Search over biaxial strain in the (001) plane for a target volume per atom of VCrSe2 (C2/m)

We look for the biaxial strain in the (001) plane that brings the volume per atom of VCrSe2 (C2/m) to 18.26 Å³, to within 0.03 Å³, with PBE calculations run in VASP. Calculations are limited to the settings -1, 0, +1 and +2 %.

At -1 %, the first result is 17.92 Å³. So far the result is too low, and stretching a crystal usually gives it more volume. The search therefore moves to 0 % and obtains 18.09 Å³.

A straight line through the last two results points to roughly +1.0 %. We take +1 %, the nearest setting available, and get 18.26 Å³. The result is close enough to 18.26 Å³, and the search ends here.